### Finding a chosen volume per atom among crystals that contain indium

Using GPAW 26.7.0 with PBEsol, the volume per atom is calculated for one of 11 crystals that contain indium after another, until one comes within 0.5 Å³ of 20.6 Å³.

The mean atomic mass of each candidate is already known and listed below.

```
candidate   structure  mean atomic mass (u)
GaInAsN           R3m                    68
Al2InAs3         Imm2                    66
In3As2P          Imm2                    88
Mg2InPO2       I4/mmm                    38
Al4In2AsP5       P3m1                    47
AlGaIn2Sb4        I-4                   102
CaIn2Se4          I-4                    84
InNi2Sb          P2_1                    88
In7BAs8          Pmm2                    88
GaInP2           P3m1                    62
AlGaIn2S6       P-6m2                    52
```

In earlier results for crystals that contain indium, the ones with a higher mean atomic mass mostly had a larger volume per atom as well. This serves as a guide for the search. The first candidate is Mg2InPO2, and its volume per atom comes out as 14.4 Å³. To bring the value up, a crystal with a higher mean atomic mass is needed. Al2InAs3, with a mean atomic mass of 66 u, gives 24.5 Å³. A linear estimate based on the last two results gives a mean atomic mass of about 55 u. Since AlGaIn2S6 is nearest among those left, at 52 u, it is calculated next and gives 20.7 Å³. That matches 20.6 Å³ within the tolerance, so this crystal is the one sought, found after three runs.